At what biaxial strain in the (010) plane does the maximum zone-centre phonon frequency without LO shift of LiGaMo2O8 (P-1) reach 1004.12 cm⁻¹, to within 0.40 cm⁻¹? This is answered with a series of r2SCAN calculations in the unnamed code. Calculations can be carried out only at -3.6, -2.4, -1.2 and 0 %, so any answer is restricted to these settings.

We start at 0 %, which gives 995.38 cm⁻¹. With the first run at the limit of the range giving too low a value, the remaining settings all lie on one side of it. Of these, -1.2 % is taken next. The result is 997.05 cm⁻¹.

Since the value has moved towards the target but not reached it, -2.4 % is tried next, with a result of 999.89 cm⁻¹. Drawing a straight line through the two most recent points suggests about -4.2 %. The closest setting that can be used is -3.6 %, yielding 1003.89 cm⁻¹. This meets the target of 1004.12 cm⁻¹ within the tolerance, which concludes the search.